Which biaxial strain in the (001) plane gives the band gap we want for Zn10TeSe8S (Cm)

The question for this entry: at which biaxial strain in the (001) plane does the band gap of Zn10TeSe8S (Cm) reach 0.894 eV, within 0.004 eV? We answer it with PBEsol calculations in GPAW 26.7.0. Calculations can be done at -3, -2, -1 and 0 %, and at no other setting.

The first run, at 0 %, gives 0.908 eV. Because the first run already used an extreme setting and its value was too high, the search can only move in one direction. We tried -2 % next, which gives 0.867 eV. Fitting a straight line to the last two runs gives an estimate of about -0.7 %. We take -1 %, as close as we can get, and obtain 0.895 eV. The result lies within the tolerance, and we stop the search at this point.

All runs from the steps above are gathered here in order of execution.

```
strain (%),band gap (eV)
0,0.908
-2,0.867
-1,0.895
```